The aim is to find, among 11 crystals that contain arsenic, a crystal whose density is 4.641 g/cm³ to within 0.100 g/cm³. Candidates are calculated one after another using MACE-MPA-0 in MACE 0.3.16. The mean atomic mass of each candidate is already known and is listed below.

| candidate | structure | mean atomic mass (u) |
|---|---|---|
| RbMg2AsSe | I-4m2 | 57.59 |
| BaNi2AsP | P4mm | 72.12 |
| CaGa2As2 | R-3m | 65.87 |
| Al2In4B2SbAs7 | Amm2 | 73.82 |
| Na2Mn2BiAs | P4mm | 73.29 |
| GaIn2AsP2 | Cm | 72.71 |
| Al3Ga4As6P | I-4m2 | 60.02 |
| Al2AsP | Pmc2_1 | 39.96 |
| NiAs2 | fluorite | 69.51 |
| In2AsP | R3m | 83.88 |
| Ga3Sb3As4P2 | Cm | 78.01 |

For crystals that contain arsenic, previous results indicate that the density is mostly higher where the mean atomic mass is higher. The choice of candidates is guided accordingly. The search starts with RbMg2AsSe, and the result is 2.936 g/cm³. Being too low, the last result points to a higher mean atomic mass. Al2In4B2SbAs7, with 73.82 u, is calculated next and gives 5.002 g/cm³. A straight line through the last two results puts the target at a mean atomic mass of about 70.98 u. Of the remaining candidates, BaNi2AsP comes closest (72.12 u), and it gives 6.193 g/cm³. Against expectation, BaNi2AsP gives a value further from the target. Mean atomic mass evidently does not decide the outcome alone, and the search proceeds. Being too high, the last result points to a lower mean atomic mass. Al3Ga4As6P, with 60.02 u, is calculated next and gives 4.315 g/cm³. From the last two results, a straight line indicates a mean atomic mass of roughly 62.12 u. CaGa2As2, whose mean atomic mass of 65.87 u is nearest among those left, gives 4.696 g/cm³. This is the crystal that was sought, and the search ends here.